The question is this. Which of 10 films that contain tantalum has a work function of 4.47 eV, within 0.05 eV? The work function is calculated for one candidate at a time, with PBEsol in the unnamed code. Earlier calculations give the mean nearest-neighbour distance for every candidate. The following table lists them.

```
candidate	crystal structure	film	mean nearest-neighbour distance (Å)
HfTaC2(11-20)	R-3m	4.8 Å	2.1744
Ta5RuW4(110)	P4/mmm	9.0 Å	2.6907
TiTaAl2Ru4(11-20)	R-3m	10.7 Å	2.5624
Ta2Nb3CN4(110)	I4/mmm	6.6 Å	2.1124
ZrTaC2(010)	C2/m	4.8 Å	2.1794
TiTaC(11-20)	P3m1	7.6 Å	2.0672
Ta2AlC(10-10)	P6_3/mmc	13.3 Å	2.3037
TaSiC2(11-20)	–	10 Å, Ta at the surface	1.9052
Ta2AsP(11-20)	P-6m2	5.0 Å	2.5261
TaNbC2(10-10)	R-3m	3.6 Å	2.0936
```

Earlier results for films that contain tantalum show a pattern. Those with a larger mean nearest-neighbour distance mostly have a larger work function. This guides the choice of candidates.

A first calculation, for TaSiC2(11-20), gives a work function of 4.08 eV. The result lies below the target. We therefore turn to a crystal with a larger mean nearest-neighbour distance: TaNbC2(10-10), at 2.0936 Å. Its value is 3.76 eV. This result for TaNbC2(10-10) runs against the rule of thumb. Other factors besides the mean nearest-neighbour distance play a part. The search proceeds. Since the value falls short, I move to a larger mean nearest-neighbour distance and choose Ta2AsP(11-20) (2.5261 Å). The result is 4.50 eV. With this result the target is met. The search ends here.